At which share of P replaced by Bi does the lattice parameter a of GaP (zinc blende) reach 5.458 Å, within 0.006 Å? SOGGA11 calculations in VASP answer this. Only the settings 0, 3.7, 6.25 and 12.5 % can be computed.

The first run, at 6.25 %, gives 5.510 Å. One run cannot show the direction for a value above the target. A run at 12.5 % is added and gives 5.570 Å. A straight line through the last two runs reaches the target at about 0.8 %. The nearest available setting, 0 %, gives 5.457 Å. The value falls within the tolerance, and no further runs are needed.